For SiC (P6_3mc), the strain along [1-100] under uniaxial stress is varied until the maximum zone-centre phonon frequency without LO shift comes within 0.40 cm⁻¹ of 905.41 cm⁻¹. All runs use PBEsol in VASP 6.6.1. No setting other than 0, +0.8, +1.6 and +2.4 % is open for a run.

The first calculation is done at +0.8 %. It gives 902.52 cm⁻¹.

This is too low. One run does not show which way to go, so a second run is made at 0 %. It gives 905.58 cm⁻¹.

This lies close enough to the target of 905.41 cm⁻¹. The search stops after two runs.